We determine the share of Hf replaced by Zr at which Hf3Te2Se2S2 (C2) has a mean nearest-neighbour distance of 2.674 Å. The tolerance is 0.001 Å. Calculations use rVV10 as implemented in the unnamed plane-wave code. Calculations are available only at 0, 33.3, 66.7 and 100 %.

Our first run uses 66.7 % and returns 2.678 Å. The first value is too high. To learn which way to move, we run at 33.3 %. This gives 2.672 Å. No available setting meets the target. The neighbouring settings 33.3 % and 66.7 % bracket 2.674 Å, but both miss the tolerance. 33.3 % comes closest and gives 2.672 Å. A straight line between the two results crosses the target near 44 %.